We look among 13 crystals of four elements for one whose minimum direct gap is 2.4 eV, to within 0.2 eV. Each candidate is calculated separately with LAK in VASP. The crystal structures were relaxed beforehand with PBEsol, a different method from the one used here. The mean atomic mass is known for all candidates. Here it is:

| candidate | structure | mean atomic mass (u) |
|---|---|---|
| TaBiSb2O10 | Amm2 | 57 |
| NaICl2O2 | Cmcm | 42 |
| RbHSO4 | P2_1/c | 26 |
| Al6SbAs3P2 | P31m | 48 |
| LiLa3Au2O6 | C2/m | 76 |
| ZrHfGe2Se8 | C222 | 87 |
| AlIn4As3P2 | C2 | 77 |
| KLaHf2O6 | Amm2 | 63 |
| CaZr2PbO6 | P4mm | 53 |
| Si5Ge5PbC | Cm | 60 |
| Ca2ZrSnO6 | Amm2 | 39 |
| Li4YNbO6 | C2 | 25 |
| La2MgTiO6 | P2_1/c | 45 |

The choice is guided by earlier results for crystals of four elements, in which a higher mean atomic mass mostly meant a smaller minimum direct gap.

Starting with TaBiSb2O10, we get a minimum direct gap of 1.7 eV.

The result is below the target, so we move to a lower mean atomic mass. Al6SbAs3P2 has 48 u and gives 2.5 eV.

This is the crystal that was sought, with a value matching 2.4 eV.